Which of 12 crystals that contain gallium has a band gap of 0.70 eV, within 0.05 eV? We answer this by calculating the band gap of one candidate after another with PBE in SIESTA. The volume per atom of each candidate is known from earlier calculations and is listed below.

```
candidate    structure  volume per atom (Å³)
AlGaAuP3          P3m1                  21.4
AlGaCu2S4          I-4                  19.3
YGaN2         I4_1/amd                  12.8
GaAuS2            P3m1                  22.7
Ga3InN4          P-43m                  13.0
Ga2In2As3P        Pmm2                  26.2
AlGa3As2N2          Cm                  17.5
AlGa5In2N8          Cm                  12.8
GaB3As4          P-43m                  16.6
GaInCu2S4          I-4                  20.9
GaAlAs2            R3m                  24.0
AlGa4Sb3As2        R3m                  28.1
```

Among crystals that contain gallium, a larger volume per atom mostly goes with a smaller band gap, according to earlier results. The search uses this trend.

AlGa3As2N2 is calculated first and gives a band gap of 0.00 eV.

Since the result falls short of the target, the next candidate has a smaller volume per atom. This is YGaN2 (12.8 Å³), which gives 1.67 eV.

The linear estimate from the last two results places the target near a volume per atom of 15.5 Å³. The closest remaining candidate is GaB3As4, at 16.6 Å³, which yields 0.68 eV.

The search is thus complete after three runs, with this crystal as the result.